### Share of In replaced by Sc needed for a given lattice parameter b in AlGa4In3As8 (Pm)

Calculations with PET-OMat-S, run in UPET, were used to find the share of In replaced by Sc that brings the lattice parameter b of AlGa4In3As8 (Pm) to 4.1735 Å, allowing a deviation of 0.0020 Å. Calculations for this entry are available only at 0, 33.3, 66.7 and 100 %.

The opening run is made at 33.3 % and comes out at 4.1598 Å. This is too low, and since a single run does not show which way to go, a second one is made at 100 %, giving 4.1257 Å. Taking a straight line through the previous two runs, the target falls at about 7 %, and the closest setting that can be used, 0 %, produces 4.1726 Å. With this the result falls inside the tolerance, so no further runs are needed.